**Selecting one of the point defects in crystals that contain aluminium by its maximum gap near the Fermi level**

The task: find, among 15 point defects in crystals that contain aluminium, one with a maximum gap near the Fermi level of 0.9 eV, to within 0.2 eV. Each candidate is calculated separately with r2SCAN in VASP 6.6.1.

Each candidate's distance to the site's neighbours has been calculated before. The values are listed below.

| candidate | crystal structure | defect | mean distance to neighbours (Å) |
|---|---|---|---|
| AlBPN | P3m1 | Ge-doped, cell of 36 atoms | 1.94 |
| ZnAl2O4 | spinel | Sn-doped, cell of 28 atoms | 2.15 |
| Al2Ga2SiO8 | Cm | 12.5% N | 1.87 |
| Al5As3P2 | R3m | Pb-doped, cell of 30 atoms | 2.73 |
| Al2AsP | P-4m2 | 12.5% Te | 2.69 |
| AlIn3O6 | R3 | Cd-doped, cell of 40 atoms | 2.30 |
| YSc3AlN5 | Cm | C-doped, cell of 30 atoms | 2.32 |
| ScAl2GaO6 | R3 | Ge-doped, cell of 40 atoms | 2.08 |
| AlInP2 | Cm | 11.1% Zn | 2.41 |
| Al2SiO5 | Pnnm | Zn-doped, cell of 32 atoms | 2.05 |
| AlInSbAs | P3m1 | Sn-doped, cell of 36 atoms | 2.80 |
| AlGa2As3 | P3m1 | Be-doped, cell of 36 atoms | 2.29 |
| Al4As3P | Pmm2 | Sb-doped, cell of 32 atoms | 2.61 |
| AlPO4 | C222_1 | Pb-doped, cell of 24 atoms | 2.21 |
| AlCuTeS | I2_12_12_1 | Si-doped, cell of 32 atoms | 2.49 |

Earlier results for point defects in crystals that contain aluminium give a useful rule. A larger distance to the site's neighbours mostly comes with a smaller maximum gap near the Fermi level. So the distance to the site's neighbours guides the choice.

The search begins with Be-doped AlGa2As3, which gives 1.3 eV.

Since the result is too high, we choose a crystal with a larger distance to the site's neighbours. This is AlInP2 with 11.1% Zn, at 2.41 Å. Its result is 1.8 eV.

The result for AlInP2 with 11.1% Zn moved away from the target. This goes against the rule of thumb. So distance to the site's neighbours is not all that counts. The search goes on. Since the result is too high, we choose a crystal with a larger distance to the site's neighbours. This is Sb-doped Al4As3P, at 2.61 Å. Its result is 1.6 eV.

The result is above the target. Next: a crystal with a larger distance to the site's neighbours, namely Pb-doped Al5As3P2 (2.73 Å). Result: 0.9 eV.

This crystal meets the target of 0.9 eV. The search ends after four runs.